### Finding the biaxial strain in the (100) plane that gives GaInAsP (Pm) the wanted minimum direct gap

The aim is to locate the biaxial strain in the (100) plane for which GaInAsP (Pm) has a minimum direct gap of 0.407 eV, accurate to 0.008 eV, and VASP calculations at the LDA level serve this purpose. It should be kept in mind that the available settings are limited to -1.2, 0, +1.2 and +2.4 %.

The opening run is made at +2.4 % and returns 0.267 eV.

A value that is too low at the very end of the range leaves only the settings on one side to be tried, and the search accordingly moved to +1.2 %, where the result was 0.378 eV.

Moving in the right direction without yet reaching the target, the search proceeds to -1.2 %, where the result is 0.423 eV.

A straight line through the last two runs reaches the target at about -0.3 %, and the nearest available setting, 0 %, gives 0.403 eV.

This lies within the tolerance, and the search ended there.

For reference, the table below lists every run discussed so far, arranged in the sequence in which it was performed.

\begin{tabular}{lr}
\hline
strain (\%) & minimum direct gap (eV) \\
\hline
2.4 & 0.267 \\
1.2 & 0.378 \\
-1.2 & 0.423 \\
0 & 0.403 \\
\hline
\end{tabular}